This section describes a search for the biaxial strain in the (11-20) plane that brings the mean nearest-neighbour distance of GaAlP2 (R3m) to 2.321 Å, within 0.002 Å. All runs use LDA in VASP. Calculations are available only at the following settings: -2.25, -1.5, -0.75 and 0 %.

At 0 %, the starting point, the calculation returns 2.344 Å. With the value too high, the relation that stretching a crystal usually moves its atoms apart determines the side on which to continue. The run at -0.75 % returns 2.333 Å. From the last two points, a linear estimate puts the target at roughly -1.57 %. Using -1.5 %, the nearest available setting, the calculation gives 2.322 Å. As this lies within the tolerance, the search terminates here.